## Finding a crystal with a chosen volume per atom among crystals that contain iron

The task is to find, among 9 crystals that contain iron, a crystal whose volume per atom is 10.08 Å³ within 0.40 Å³. The calculations use LDA in CP2K 2026.2. They are done one candidate at a time.

The candidates and their known mean atomic mass:

| candidate | structure | mean atomic mass (u) |
|---|---|---|
| FeF3 | ReO3 type | 28.2 |
| TiFeO3 | R3c | 30.3 |
| FeNi2Te4 | spinel | 97.7 |
| ScFeSb2O6 | R3m | 44.0 |
| FeP | NiAs type | 43.4 |
| Fe2Te3Se | Pm | 95.6 |
| MnFe2Si | Heusler | 48.7 |
| CaFe2As2 | I4/mmm | 60.3 |
| FeSe | Cmme | 67.4 |

We know something from earlier results. In crystals that contain iron, the volume per atom is mostly larger when the mean atomic mass is higher. The search uses this.

We calculate FeNi2Te4 first. Its volume per atom is 20.57 Å³. Too high. The next choice is TiFeO3, whose mean atomic mass is lower, at 30.3 u. Its result is 9.79 Å³. This crystal is the one sought. The search took two runs.